Setting the biaxial strain in the (0001) plane for a target minimum direct gap in MgZnSe2 (P3m1)

The task is to find the biaxial strain in the (0001) plane at which MgZnSe2 (P3m1) has a minimum direct gap of 1.21 eV, within 0.01 eV. Calculations with PBEsol, run in FLEUR, provide the answer. The structures themselves come from an earlier relaxation with PBE. The available runs cover 0, +0.8, +1.6 and +2.4 % and nothing in between.

A first run at +0.8 % returns 1.40 eV. The value is above the target. One point gives no direction, so we try +2.4 % next and get 1.20 eV. This result falls inside the tolerance, and the search stops here.